# Which of the crystals that contain arsenic has the wanted density

Search over 13 crystals that contain arsenic for a density of 8.089 g/cm³, within 0.100 g/cm³. Method: PBE. Program: VASP. One candidate per run.

The mean atomic mass is known for all candidates and is given here.

| candidate | structure | mean atomic mass (u) |
|---|---|---|
| AlGa5As6 | P3m1 | 68.8 |
| BaMo2As2 | I4/mmm | 95.8 |
| Y2AlCo2As | P4mm | 66.3 |
| Ga2InSbAs2 | Cm | 87.6 |
| AlInAs2 | R3m | 72.9 |
| Al2Ga2InAs5 | R3m | 68.3 |
| Ga2InAs2N | P3m1 | 69.7 |
| HfAs | rock salt | 126.7 |
| Al2GaInSb2As2 | Cc | 79.0 |
| Al3GaIn2As6 | P3m1 | 69.2 |
| LaMnBiAs | I4/mmm | 119.4 |
| GaAlAs2 | C222 | 61.6 |
| AlIn3As2P2 | Pmm2 | 72.9 |

For crystals that contain arsenic, mean atomic mass and density mostly rise together: a higher mean atomic mass, a higher density. This guides which candidate comes next.

The search starts with HfAs. The result is 10.576 g/cm³. The result is above the target. BaMo2As2 has a lower mean atomic mass (95.8 u) and is tried next. It gives 7.094 g/cm³. Too low. Next is a crystal with a higher mean atomic mass, LaMnBiAs at 119.4 u. Result: 8.044 g/cm³. This crystal meets the target. Done.